### A wanted volume per atom for WSi2 (I4/mmm) by adjusting the pressure

Sought: the pressure that brings the volume per atom of WSi2 (I4/mmm) to 13.7 Å³, within 0.1 Å³. Each run uses PBE in CP2K 2026.2. Runs are restricted to 0, 5, 10 and 15 GPa, and the search is confined to these settings.

At 15 GPa, the first calculation gives 12.8 Å³. It is known that pressure lowers the volume per atom. Because the current value is too low, the next run used 5 GPa and obtained 13.3 Å³. A straight line through the last two runs reaches the target at about −3.0 GPa. The nearest available setting, 0 GPa, gives 13.6 Å³. That result is within the tolerance, and the search stops after three runs.